### Searching over pressure for a target density in WS2 (P6_3/mmc)

Using rev-vdW-DF2 in Quantum ESPRESSO 7.5, I searched for the pressure that brings the density of WS2 (P6_3/mmc) to 8.337 g/cm³, within 0.030 g/cm³. The available settings are 0, 2, 4 and 6 GPa. No runs are possible between or beyond these values.

The search began at 0 GPa, with a result of 7.627 g/cm³. At this point the result was too low. It is known that pressure raises the density, and that told me which side to search on. The next setting was 4 GPa, with a result of 8.134 g/cm³. Drawing a straight line through the last two results, I expected the target near 5.6 GPa. The closest setting I could use was 6 GPa, which gave 8.316 g/cm³. Since this lies within the tolerance, no further runs were needed. The search took three runs in total.

For reference, here are all of these runs in the order they were carried out.

```json
[
  {"pressure (GPa)": 0, "density (g/cm³)": 7.627},
  {"pressure (GPa)": 4, "density (g/cm³)": 8.134},
  {"pressure (GPa)": 6, "density (g/cm³)": 8.316}
]
```